## In search of the right thickness of a hydrogen-capped film with (110) faces: the minimum direct gap of SnC (zinc blende)

The aim here is to find the thickness of a hydrogen-capped film with (110) faces at which SnC (zinc blende) attains a minimum direct gap of 4.2 eV, to within 0.1 eV. The answer comes from calculations with HSE06@PBE, run in GPAW. The crystal structures used here had previously been relaxed with PBEsol. Calculations are available only at the following settings: 3.6, 5.3, 7.1 and 8.9 Å.

The first run, at 5.3 Å, gives 3.3 eV. The result is too low. To learn which way the value moves, a second calculation is made at 7.1 Å, which returns 3.0 eV. The last step went the wrong way, so the next run is at 3.6 Å, on the other side. It gives 4.2 eV. This meets the target within the tolerance, and three runs were needed in all.